The task is to find, among 11 crystals that contain gold, a crystal whose band gap is 1.94 eV within 0.06 eV. Each candidate is calculated in turn with HSEsol, using the unnamed plane-wave code. Before these calculations were made, each structure was relaxed using PBE.

The mean atomic mass of each candidate is already known and is given in the table below.

```
candidate      structure  mean atomic mass (u)
Au2BiSbS4             Cc                   107
NbAu3Se4           P-43m                   125
Na12CuAgAu2O8       Amm2                    40
NbAu3SeS3            R3m                   107
NbAu3Se2S2          Cmm2                   113
NbAu3Se3S            R3m                   119
RbAu           CsCl type                   141
Au2BiSbSe4            Cc                   130
Rb2LiAu3           P-3m1                   128
Li4AgAuF10          Amm2                    33
InAuSb2              R3m                   139
```

For crystals that contain gold, earlier results indicate that the band gap is mostly smaller where the mean atomic mass is higher. We let this steer the search.

We begin with InAuSb2, and its band gap is found to be 0.00 eV. The target has not been reached, and so the next choice is Na12CuAgAu2O8, with a lower mean atomic mass (40 u). This gives 2.92 eV. The result is above the target. The next candidate should have a higher mean atomic mass, and Au2BiSbS4, at 107 u, gives 1.94 eV. That matches the target of 1.94 eV, so this crystal is the one sought.